The question is at which biaxial strain in its plane the band gap of AlGa2In3Se6 (single layer) reaches 2.00 eV, within 0.05 eV. I answered it with GLLB-SC calculations in GPAW. For the geometries, I used structures that had already been relaxed with PBEsol, a different method. The calculations can only be done at 0, +1.2, +2.4 and +4.8 %. Any answer has to come from that set.

I started at +2.4 % and got 2.50 eV. Too high. With only one point it isn't clear which way to move, so I tried +1.2 % next and got 2.79 eV. Going by a straight line through the previous two points, the target should be near +4.5 %. At +4.8 %, the nearest setting on offer, the result is 1.98 eV. Good enough, as it's inside the tolerance, and the search ends there.